Using LAMMPS 22 Jul 2025 with rigid-ion Morse, runs at several settings were made to find the pressure at which the change in volume per atom of NiO (rock salt) is -4.447 %, within 0.300 %. Only the settings 5, 10, 15 and 20 GPa were available for the runs.

A first run was made at 20 GPa and gave -7.957 %.

A value below the target was obtained in the first run, which used a setting at one end of the range. The search is therefore continued on the one remaining side, with 10 GPa. The result is -4.476 %.

Since this result lies within the tolerance, the search was complete after two runs.